**Locating the biaxial strain in the (001) plane at which BaScInSi2 (Cmmm) attains a prescribed in-plane stress**

We ask what biaxial strain in the (001) plane brings the in-plane stress of BaScInSi2 (Cmmm) to -1.4 GPa, allowing a deviation of 0.1 GPa. The answer is sought through calculations with PBE in VASP 6.6.1. Runs are possible at no settings other than -2.4, -1.2, +1.2 and +2.4 %, so the question can be answered only to within the spacing of this set.

Starting at -1.2 %, one obtains -0.8 GPa.

It is known that more stretching needs more tensile stress. With the current value too high, this fixes the side on which the search must continue, and the run with -2.4 % returned -1.4 GPa. This lies within the tolerance, and the search ends here.